Among 16 crystals of the CdI2 type, one with a mean nearest-neighbour distance of 2.30 Å, within 0.03 Å, was to be found. Candidates were calculated one at a time with r2SCAN in the unnamed plane-wave code. For each candidate, the mean atomic mass, which was known beforehand, is given in the following table.

\begin{tabular}{lr}
\hline
candidate & mean atomic mass (u) \\
\hline
Nb2B & 65.5 \\
Ti2N & 36.6 \\
TaMo2 & 124.3 \\
PtRu2 & 132.4 \\
RhRu2 & 101.7 \\
Al2Pt & 83.0 \\
AsTe2 & 110.0 \\
TaW2 & 182.9 \\
Ta2B & 124.2 \\
Al2Co & 37.6 \\
V2B & 37.6 \\
PdTe2 & 120.5 \\
Zr2S & 71.5 \\
Zr2C & 64.8 \\
Ti2C & 35.9 \\
Sc2C & 34.0 \\
\hline
\end{tabular}

Among crystals of the CdI2 type, earlier results indicate that the mean nearest-neighbour distance is mostly larger where the mean atomic mass is higher. This served as a guide in the search. First, TaW2 was calculated, with a result of 2.77 Å. Too high a result was obtained, and the next candidate, RhRu2, was picked for its lower mean atomic mass of 101.7 u. Its result is 2.64 Å. To bring the result down, Al2Co was taken next, as its mean atomic mass of 37.6 u is lower. It gave 2.45 Å. The result exceeded the target, and Sc2C, whose mean atomic mass was 34.0 u, was chosen for its lower mean atomic mass. It gave 2.28 Å. This crystal is therefore the one that was looked for, and the search was ended there.